Using HSE06 in VASP, we calculate the band gap of 10 crystals of space group R3m one by one until a value of 0.7 eV, within 0.1 eV, is found. Structural relaxation had been carried out with PBE before the present calculations. The mean atomic mass, known beforehand for all candidates, is given in the table below.

```
candidate     mean atomic mass (u)
Mg5Te3Se2                    66.23
CdSnTeS                      97.69
HgCdTe2                     142.05
MgHgS2                       72.25
Al2In3Sb3As2                 91.35
Al2Ga3As3P2                  54.98
AlInSbAs                     84.62
Tl3Se3N                     123.44
Al2Ga3P5                     41.80
HfTiPb2O6                    73.68
```

The choice of candidates follows a trend from earlier results for crystals of space group R3m: a higher mean atomic mass mostly comes with a smaller band gap.

1. The first candidate is Mg5Te3Se2, with a calculated band gap of 2.6 eV.
2. To lower the result, we select Tl3Se3N, with a higher mean atomic mass of 123.44 u. Its value is 0.7 eV.

This matches the target of 0.7 eV, so the search ends with this crystal.